**Share of Ni replaced by Pt as a means of setting the volume per atom of AlNi3 (Cu3Au type)**

This section determines the share of Ni replaced by Pt at which AlNi3 (Cu3Au type) attains a volume per atom of 14.18 Å³, within 0.20 Å³, using r2SCAN calculations carried out in the unnamed code. Calculations are available at 0, 16.7, 50, 83.3 and 100 % and at no other settings.

A first calculation is made at 16.7 % and returns 11.71 Å³. Because one result cannot indicate the direction, and this one lies below the target, a second point at 0 % is calculated. It comes out at 10.96 Å³. A straight line through the last two runs reaches the target at about 72 %. The nearest available setting is 83.3 %, which gives 14.21 Å³. This lies within the tolerance of the target, and the search ends after three runs.